Target: a minimum direct gap of 1.17 eV, within 0.10 eV, among 14 crystals that contain selenium. Candidates are computed one by one using AM05 in SIESTA.

Listed below is the mean atomic mass of each candidate, already known:

| candidate | structure | mean atomic mass (u) |
|---|---|---|
| Sr2SeSO2 | R3m | 53.0 |
| Zn5TeSe2S2 | I-4m2 | 67.7 |
| Pb3SeS2 | P-3m1 | 127.4 |
| Mg3HgSe2S2 | Cmm2 | 61.9 |
| Pb2SeS | P-4m2 | 131.4 |
| BaSe | rock salt | 108.2 |
| CaSeO4 | I4_1/a | 30.5 |
| Au2Se | Pn-3m | 157.6 |
| K8SeS3 | Pm-3m | 40.7 |
| Li8SeS3 | Pm-3m | 19.2 |
| MgSe | zinc blende | 51.6 |
| Hg3Pb3TeSe2S3 | P31m | 133.8 |
| Cd2TeSe | R3m | 107.8 |
| CdPb2Se2S | Immm | 119.5 |

Among crystals that contain selenium, a higher mean atomic mass has mostly gone with a smaller minimum direct gap in earlier results. The choice follows this.

First up is Hg3Pb3TeSe2S3: 0.92 eV.

Since the value is too low, we pick CdPb2Se2S with its lower mean atomic mass (119.5 u) and obtain 1.05 eV.

By a straight line through the last two results, the target lies at a mean atomic mass of about 106.3 u. The closest remaining crystal, Cd2TeSe (107.8 u), gives 0.29 eV.

Cd2TeSe took the value further from the target despite its mean atomic mass, so the rule of thumb has limits here. We continue. Since the value is too low, we pick Mg3HgSe2S2 with its lower mean atomic mass (61.9 u) and obtain 1.72 eV.

A straight line through the last two results puts the target at a mean atomic mass of about 79.6 u. Closest among those left is Zn5TeSe2S2 (67.7 u), which gives 1.22 eV.

This lies close enough to the target of 1.17 eV, which makes this crystal the answer.